The aim was to find the pressure at which the effective hole mass of K2ScTlBr6 (Fm-3m) came to 0.44 mₑ, within 0.01 mₑ. The runs used PBE in SIESTA. The structures used here had first been relaxed with PBEsol. Only a fixed set of settings was available for the simulations: 0, 2, 4 and 8 GPa.

The first run, at 0 GPa, gave 0.59 mₑ. The first run had used the setting at one end of the range, and its value came out too high. That left only settings on one side, so the next run used 2 GPa, which gave 0.49 mₑ. Since the last step had not gone far enough, a run at 4 GPa followed. It gave 0.44 mₑ. The value was within the tolerance of the target, which ended the search after three runs.